Here the question is which of 11 crystals of two elements gives a bulk modulus of 191.3 GPa. A deviation of 9.0 GPa is allowed. The bulk modulus is calculated candidate by candidate, using revPBE+D3(BJ) in CP2K 2026.2. We start from known values. Earlier calculations give the mean nearest-neighbour distance of all candidates, listed here.

| candidate | structure | mean nearest-neighbour distance (Å) |
|---|---|---|
| AlN | rock salt | 1.999 |
| GaAs | zinc blende | 2.449 |
| LuB2 | P6/mmm | 2.092 |
| CdS | zinc blende | 2.531 |
| SiO2 | I4_1/amd | 1.757 |
| InSe | P6_3/mmc | 2.661 |
| AlP | rock salt | 2.476 |
| AlAs | rock salt | 2.591 |
| AgSe3 | Im-3m | 2.728 |
| Bi2Se3 | R-3m | 2.898 |
| BN | wurtzite | 1.554 |

Earlier results for crystals of two elements show a trend. Those with a larger mean nearest-neighbour distance mostly have a lower bulk modulus. This guides the choice.

First comes AlN. Its result is 270.1 GPa. The value is too high. The next crystal, GaAs, has a larger mean nearest-neighbour distance: 2.449 Å. It gives 71.5 GPa. A straight line through the last two results puts the target at a mean nearest-neighbour distance of about 2.178 Å. Among the crystals left, LuB2 comes nearest, at 2.092 Å. It gives 188.5 GPa. That is close enough to 191.3 GPa. So this crystal is the answer. It took three runs.